### Finding the pressure that gives SrTi2PbO6 (Pmm2) a chosen volume per atom

The question now is at which pressure the volume per atom of SrTi2PbO6 (Pmm2) reaches 12.272 Å³, to within 0.100 Å³. I answer it with PBE calculations in VASP 6.6.1. The runs I have available cover 0, 4, 8, 12 and 16 GPa and nothing in between.

I begin at 0 GPa, which gives 13.855 Å³. I have a value that is too high. Because pressure lowers the volume per atom, the next setting to try is 8 GPa, and it yields 11.928 Å³.

One result at 0 GPa and one at 8 GPa enclose the target. The run at 4 GPa, between the two, gives 12.273 Å³. This is close enough to the target of 12.272 Å³, and the search ends after three runs.